We look for the strain along [11-20] under uniaxial stress that brings the density of TaNbN2 (P-6m2) to 11.732 g/cm³ (tolerance 0.010 g/cm³), calculating with LDA in VASP. Only the settings 0, +1.5, +3 and +4.5 % are available for runs.

Starting at 0 %, the result is 11.930 g/cm³.

So far the result is too high. It is known that stretching a crystal usually lowers its density, so +3 % is the next setting to try. It gives 11.739 g/cm³. With this result inside the tolerance, the search is complete.